The aim is the thickness of a film with (11-20) faces giving HgCdTe2 (P3m1) a minimum direct gap of 2.175 eV, within 0.050 eV, found by rSCAN calculations in VASP 6.6.1. Structures had previously been relaxed with r2SCAN. The computed data cover only the settings 4.6, 6.9, 9.2 and 11.5 Å.

A first calculation at 11.5 Å yields 1.211 eV. Since the result at the extreme setting was already too low, the search continues on the one remaining side with 9.2 Å, which gives 1.439 eV.

Going further in the same direction, the run at 4.6 Å gives 2.182 eV. The result matches the target of 2.175 eV within the tolerance, so the search ends after three runs.